Search among crystals that contain titanium for a target maximum zone-centre phonon frequency without LO shift

Sought: a crystal among 10 crystals that contain titanium whose maximum zone-centre phonon frequency without LO shift is 276.6 cm⁻¹, within 8.0 cm⁻¹. The maximum zone-centre phonon frequency without LO shift is obtained with GFN1-xTB in tblite 0.8.0, for one candidate at a time.

The mean nearest-neighbour distance of each candidate, known from earlier calculations, is listed in the following table.

```
candidate  structure  mean nearest-neighbour distance (Å)
ZrTi4N5         R-3m                               2.0942
Ti2MoSnS8       C2/m                               2.3594
Ti2NbMoS8       C2/m                               2.3732
Ti4CN3          Pmmm                               2.0876
TiW2MoS8        Pmm2                               2.4004
Ti3SeS2        P-6m2                               2.5608
TiMoS4          Cmmm                               2.3807
Ti4C3N         Pm-3m                               2.1301
Ti7MoN8         P2/m                               2.0449
TiSi3C4        P-4m2                               1.9203
```

For crystals that contain titanium, earlier results indicate that the maximum zone-centre phonon frequency without LO shift mostly falls as the mean nearest-neighbour distance rises. Candidates were therefore chosen on this basis. The search begins with Ti2NbMoS8, which gives 337.7 cm⁻¹. With the result too high, TiW2MoS8 is taken next, as its mean nearest-neighbour distance of 2.4004 Å is larger. It gives 429.9 cm⁻¹. For TiW2MoS8, the value moves away from the target, which shows that the mean nearest-neighbour distance is not the only factor. The search is continued nonetheless. Since the value is too high, a candidate with a larger mean nearest-neighbour distance is chosen. Ti3SeS2 (2.5608 Å) gives 275.8 cm⁻¹. The target of 276.6 cm⁻¹ is matched within the tolerance by this crystal, and the search was closed after three runs.